The task is to find, among 15 lead-doped crystals, one with a substitution energy of 2.2 eV ± 0.2 eV. The candidates are calculated one after another with PBEsol in VASP.

Values of change in volume per atom, known from earlier calculations, are as follows for each candidate.

| candidate | crystal structure | defect | change in volume (%) |
|---|---|---|---|
| AlIn4P5 | R3m | Pb-doped, cell of 30 atoms | 1.6 |
| AlInO3 | R32 | Pb-doped, cell of 40 atoms | 1.5 |
| GaInP2 | R3m | Pb-doped, cell of 32 atoms | 1.5 |
| FeSbO3 | R3c | Pb-doped, cell of 30 atoms | -0.9 |
| PdPtGe | Amm2 | Pb-doped, cell of 27 atoms | 2.8 |
| Li5In4 | P-3m1 | Pb-doped, cell of 36 atoms | 1.0 |
| La2BiO2 | I4/mmm | Pb-doped, cell of 25 atoms | 0.6 |
| ScAlBi2O6 | R-3 | Pb-doped, cell of 40 atoms | -0.3 |
| Sc2AlN3 | Cmc2_1 | Pb-doped, cell of 36 atoms | 3.4 |
| AlNi | CsCl type | Pb-doped, cell of 32 atoms | 2.8 |
| Al3InC3 | P-6m2 | Pb-doped, cell of 28 atoms | 0.4 |
| ZrHfN2 | R-3m | Pb-doped, cell of 28 atoms | 3.1 |
| Sr2HfSnO6 | I4/m | Pb-doped, cell of 40 atoms | 1.2 |
| CuInS2 | I-42d | Pb-doped, cell of 32 atoms | 5.2 |
| Ga2InBi2Sb | P3m1 | Pb-doped, cell of 24 atoms | 3.0 |

Among lead-doped crystals, earlier results show a common trend: the larger the change in volume per atom, the higher the substitution energy, in most cases. This trend directs the search. The calculation for Pb-doped ZrHfN2, the first candidate, gives a substitution energy of 6.9 eV. Since the value exceeds the target, we turn to a crystal with a smaller change in volume per atom, Pb-doped ScAlBi2O6 (-0.3 %). Its result is 1.2 eV. Linear estimate from the last two results: the target should lie at a change in volume per atom near 0.3 %. The closest remaining candidate is Pb-doped Al3InC3, with 0.4 %. Its result is 0.6 eV. Against the rule of thumb, Pb-doped Al3InC3 lies further from the target than the previous candidate. Factors other than the change in volume per atom also play a part. The search continues. Since the value falls short of the target, we turn to a crystal with a larger change in volume per atom, Pb-doped AlIn4P5 (1.6 %). Its result is 1.6 eV. The result is below the target. The next candidate should have a larger change in volume per atom, and Pb-doped PdPtGe (change in volume per atom 2.8 %) gives 2.1 eV. With a result this close to 2.2 eV, this crystal is the one looked for, and the search is complete.